CdHgI2Br2 (P-4m2): setting the in-plane stress with the biaxial strain in the (001) plane

At what biaxial strain in the (001) plane does the in-plane stress of CdHgI2Br2 (P-4m2) come to -0.7 GPa, within 0.1 GPa? Calculations with PBE+D3(BJ) in VASP 6.6.1 answer this. The available settings are limited to -3, -1.5, +1.5 and +3 %.

We start at +1.5 % and get 0.3 GPa. Our current value is too high, and more stretching needs more tensile stress. The search therefore moves to -3 %, which gives -0.7 GPa. This lies within the tolerance around the target of -0.7 GPa, and the search stops after two runs.